This brief looks for the biaxial strain in its plane at which WSeS (single layer) has a mean nearest-neighbour distance of 2.4628 Å, to within 0.0020 Å. The calculations use Stillinger-Weber and are run with LAMMPS 22 Jul 2025. For reference, the available settings are -1.6, -0.8, 0, +0.8 and +1.6 %, and no others.

The search starts at 0 %, with a result of 2.4411 Å.

It is known that stretching a crystal usually moves its atoms apart. With the current value too low, the next setting to try is +0.8 %, which yields 2.4520 Å.

The last two points define a straight line that meets the target at about +1.59 %. At +1.6 %, the closest available setting, the value is 2.4627 Å.

This lies within the tolerance, so the search ends after three runs.